## A search over biaxial strain in the (001) plane for a chosen density of AlGa3O6 (Cm)

This search concerned the biaxial strain in the (001) plane needed for AlGa3O6 (Cm) to reach a density of 5.336 g/cm³, within 0.006 g/cm³. The density was calculated with SevenNet-l3i5, using SevenNet 0.13.0. Only the settings -1.5, -1, -0.5 and 0 % were available for the runs.

At 0 %, the first run gave 5.222 g/cm³. Because stretching a crystal usually lowers its density, and the value obtained so far was too low, the appropriate next setting was −1 %. It gave 5.296 g/cm³. A straight line through the last two runs reached the target at about −1.54 %. The nearest available setting was −1.5 %, which gave 5.333 g/cm³. Since this fell within the tolerance, the search stopped after three runs.

The table below collects every run from this section, in the order in which they were performed.

```
strain (%)  density (g/cm³)
0                     5.222
−1                    5.296
−1.5                  5.333
```